Searching crystals of four elements for a given maximum atomic spin moment

Calculations with optB88-vdW in SIESTA, done one candidate at a time, were used to find which of 9 crystals of four elements has a maximum atomic spin moment of 4.1 μB, within 0.1 μB. The input structures are rev-vdW-DF2-relaxed. The density of states near the Fermi level of each candidate is known from earlier calculations:

| candidate | structure | DOS within 0.2 eV of the Fermi level (states/eV per atom) |
|---|---|---|
| FeSbSO2 | Pmm2 | 0.39 |
| VMoSe2S2 | P-6m2 | 0.39 |
| VWTe3Se | P3m1 | 0.25 |
| FeBiSO2 | Pmm2 | 0.48 |
| FeAsSO2 | Pmm2 | 0.38 |
| MnMoAs2Cl2 | Cm | 0.47 |
| MnFeP2S6 | C2 | 0.69 |
| Cr2PtTe4Se2 | P3m1 | 0.42 |
| Cr2SeI2O | Pmm2 | 0.42 |

In crystals of four elements, the density of states near the Fermi level and maximum atomic spin moment have mostly moved together in earlier results: a higher density of states near the Fermi level, a larger maximum atomic spin moment. That is used to pick the next candidate.

First candidate: Cr2SeI2O, with a maximum atomic spin moment of 3.3 μB. Too low, so next a crystal with a higher density of states near the Fermi level: MnMoAs2Cl2 (0.47 states/eV per atom), which gives 2.8 μB. The rule of thumb fails for MnMoAs2Cl2: its result is further from the target, so density of states near the Fermi level is not all that counts. Since the value is too low, a higher density of states near the Fermi level is needed. MnFeP2S6, with 0.69 states/eV per atom, gives 4.1 μB. That is close enough to 4.1 μB to be within the tolerance, so this crystal is the one sought.